At what biaxial strain in its plane does the mean nearest-neighbour distance of LaNdBr4 (single layer) reach 3.198 Å, to within 0.005 Å? We answer this with calculations using PBEsol in VASP 6.6.1. The choice is restricted to 0, +1.5, +3 and +6 %, since these are the only settings at which a run can be made.

At +3 %, the starting point, the result is 3.147 Å.

So far the value is too low. Physics gives a clear hint here: stretching a crystal usually moves its atoms apart. Following that hint, we move to +6 % and obtain 3.195 Å. This result lies within the tolerance, which completes the search.